This section finds the biaxial strain in its plane giving Bi2S3 (single layer) an electron affinity of 4.727 eV, within 0.030 eV, using PBE0@PBE calculations in GPAW. All structures had been relaxed beforehand using r2SCAN. Calculations are available only at -2, -1, 0, +1 and +2 %.

At 0 %, the first calculation yields 4.847 eV. The result is too high. A second point at -1 % is needed to establish the direction. It gives 4.710 eV.

This is within the tolerance, and the search ends. Interpolating between the calculated points gives about -0.88 % for exactly 4.727 eV.